# The volume per atom of crystals that contain titanium and the search for a match

Can one of 12 crystals that contain titanium reach a volume per atom of 14.127 Å³? A match within 0.200 Å³ counts. We test candidates one after another with MS-B86bl, run in VASP 6.6.1.

For each candidate, the table shows its known mean atomic mass.

| candidate | structure | mean atomic mass (u) |
|---|---|---|
| BaTiO3 | R3m | 46.6 |
| Ti2AlN | R-3m | 34.2 |
| HfTiAl4 | F-43m | 55.7 |
| Ba2TiNbO6 | Fm-3m | 51.1 |
| TiPd7 | Fm-3m | 99.1 |
| Ba2TiSnO6 | Fm-3m | 53.7 |
| TiTa | CsCl type | 114.4 |
| TiIr3 | Cu3Au type | 156.1 |
| TiNb | P-6m2 | 70.4 |
| ZrTiAg | P4/nmm | 82.3 |
| TiO2 | rutile | 26.6 |
| Ba2ZrTiO6 | Fm-3m | 51.0 |

For crystals that contain titanium, earlier results point one way. When the mean atomic mass is higher, the volume per atom is mostly larger too. That helps decide which candidate to try.

First up is ZrTiAg, with a volume per atom of 19.144 Å³. Too high. TiO2 has a lower mean atomic mass, namely 26.6 u, so it comes next. It gives 10.681 Å³. A linear estimate puts the ideal mean atomic mass at about 49.3 u. Among those left, Ba2ZrTiO6 is nearest with 51.0 u. It gives 13.998 Å³. That matches the target of 14.127 Å³. The search ends here, after three runs.